### Finding the pressure that gives MgAg (CsCl type) a target volume per atom

We ask at which pressure the volume per atom of MgAg (CsCl type) reaches 16.126 Å³, within 0.100 Å³, and answer with PBEsol calculations in VASP 6.6.1. Runs are available at 0, 4, 8 and 12 GPa and at no other setting.

At 0 GPa, the first calculation yields 17.693 Å³. The value so far is too high. Since pressure lowers the volume per atom, the search moves to 4 GPa, which gives 16.850 Å³. From the last two runs, a linear estimate puts the target at about 7.4 GPa. The run at 8 GPa, the nearest available setting, returns 16.187 Å³. With this the search reaches 16.126 Å³ within the tolerance and stops.